# A target band gap among crystals of three elements

One candidate at a time, G0W0@PBE calculations in VASP 6.6.1 give the band gap of 9 crystals of three elements, until one reaches 4.0 eV within 0.1 eV. The crystal structures were relaxed beforehand with a different method, PBEsol.

Already known for every candidate is the mean atomic mass, listed here:

```
candidate         mean atomic mass (u)
Sc3GaN4 (P-43m)                  32.58
La2TeS2 (I4/mmm)                 93.91
HfGeO4 (Pmmn)                    52.52
BiAsO4 (I4_1/a)                  57.98
Al2GaN3 (I4/mmm)                 27.62
AlGaO3 (R32)                     28.94
ScGaO3 (R3c)                     32.54
BaAg2Se2 (P-3m1)                102.20
TiSiO4 (I-4m2)                   23.32
```

The choice of candidate follows a trend from earlier results for crystals of three elements: where the mean atomic mass is higher, the band gap is mostly smaller.

The first candidate is HfGeO4, with a band gap of 2.5 eV. With the value too low, Al2GaN3 follows, with a lower mean atomic mass of 27.62 u. It yields 4.0 eV. The result is close enough to the target, and the search stops at this crystal.